Finding the strain along [0001] under uniaxial stress that gives ScTlMo2O8 (P-3m1) the wanted band gap

For ScTlMo2O8 (P-3m1), we want the strain along [0001] under uniaxial stress at which its band gap equals 3.383 eV within 0.020 eV. Runs with PBEsol in Quantum ESPRESSO 7.5 settle this. Calculations were possible only at -2.4, -1.2, 0, +1.2 and +2.4 %.

Our first run is at 0 %, and it comes out at 3.466 eV. This is too high, but a single point does not show the direction, so we make a second run at -2.4 %. The result is 3.282 eV. A linear estimate from the last two runs puts the target near -1.1 %, so we run at -1.2 %, the closest setting available, and get 3.376 eV. That is close enough to the target of 3.383 eV, and the search stops after three runs.

For reference, every run from this section is collected in the following table, in the order it was carried out.

```
strain (%)  band gap (eV)
0                   3.466
-2.4                3.282
-1.2                3.376
```